### Setting the effective electron mass of WMo3O12 (Pm) by biaxial strain in the (001) plane

We need the biaxial strain in the (001) plane that brings the effective electron mass of WMo3O12 (Pm) to 1.063 mₑ, within 0.010 mₑ. Runs are made with r2SCAN+rVV10 in the unnamed plane-wave code. All geometries come from a prior relaxation with rVV10. The calculations cover 0, +0.5, +1 and +1.5 %. No other settings are available.

Start at 0 %. Result: 0.954 mₑ.

The first run used a setting at the end of the range. Its result was too low. Only settings on one side remain. The next run uses +0.5 %. It gives 1.019 mₑ.

By a straight line through the last two results, the target lies at about +0.84 %. Closest setting: +1 %. It gives 1.089 mₑ.

The target 1.063 mₑ sits between the results for +0.5 % and +1 %. These settings are neighbours, and no setting lies between them. Neither result is within the tolerance. Best result: 1.089 mₑ, from +1 %. Estimated crossing point on a straight line: about +0.81 %.